Looking for the biaxial strain in its plane that gives Bi5SbS9 (single layer) the wanted band gap

Task: tune the biaxial strain in its plane until Bi5SbS9 (single layer) has a band gap of 0.737 eV, within 0.010 eV. All runs are PBE in GPAW. The available settings are limited to 0, +1, +2 and +3 %, and the answer must be sought among these.

At 0 % the first run comes out at 0.891 eV. Since the first run already used an extreme setting and its value was too high, the search can only move one way. +1 % is next and gives 0.808 eV. Going by a linear estimate, about +1.9 %. The nearest setting is +2 %, giving 0.737 eV. That matches 0.737 eV within the tolerance. Search finished.